**The strain normal to the plane of Si3Ge5 (Pmm2) as a function of biaxial strain in the (100) plane**

Target: a strain normal to the plane of 0.3 % for Si3Ge5 (Pmm2), within 0.1 %. Setting: biaxial strain in the (100) plane. Method: r2SCAN in GPAW. Calculations are available only at -1.5, -0.75, +0.75 and +1.5 %.

The search begins at -1.5 %, with a result of 0.7 %. So far the value is too high. The next setting is -0.75 %, chosen because a crystal that is stretched in a plane usually gets thinner across it. It gives 0.3 %. It matches the target of 0.3 % within the tolerance. No further runs are needed.